**Density of CdTe (zinc blende) as a function of share of Te replaced by S**

Target: a density of 5.1 g/cm³ (tolerance 0.1 g/cm³) for CdTe (zinc blende), adjusted through the share of Te replaced by S. Method: r2SCAN, the unnamed code. The computed settings are restricted to 0, 25, 50, 75 and 100 %.

A first run was made at 25 %. It gives 5.5 g/cm³. As the value is above the target and its dependence on the setting is not yet known, a further run was made at 0 %, yielding 5.7 g/cm³. Drawing a straight line through the last two points places the target at about 75 %. The run at 75 %, the nearest available setting, gives 5.1 g/cm³. The deviation from the target of 5.1 g/cm³ is within the tolerance, and the search ends after three runs.

Table of all runs, in order of execution:

| share replaced (%) | density (g/cm³) |
|---|---|
| 25 | 5.5 |
| 0 | 5.7 |
| 75 | 5.1 |